# Searching crystals of space group P-3m1 that contain sulfur for a target formation energy

Among 10 crystals of space group P-3m1 that contain sulfur, one with a formation energy of -1.020 eV/atom is sought, within 0.070 eV/atom. The candidates are calculated one by one with HSE06 in VASP.

The mean atomic mass is already known for each candidate. It is listed below.

```
candidate,mean atomic mass (u)
CaAg2S2,64
Ba8S7O,84
Sr2CaS3,52
Pb2SeS,131
CaCu2S2,46
MgPb2SeS2,97
CdPb2SeS2,112
CaMg2S3,31
HgPb2SeS2,126
Sn2PbS3,90
```

Among crystals of space group P-3m1 that contain sulfur, a higher mean atomic mass usually goes with a higher formation energy. The search uses this to pick the next candidate.

The first crystal tried is MgPb2SeS2, with a formation energy of -0.825 eV/atom. This is too high. So a crystal with a lower mean atomic mass is next: Sn2PbS3, with 90 u. It gives -0.396 eV/atom. The result for Sn2PbS3 moved away from the target, against the rule of thumb. So the mean atomic mass is not all that counts. The search goes on. Since the result exceeds the target, the next candidate is CaAg2S2, with a lower mean atomic mass of 64 u. Its result is -0.989 eV/atom. This crystal reaches -1.020 eV/atom within the tolerance. The search stops here.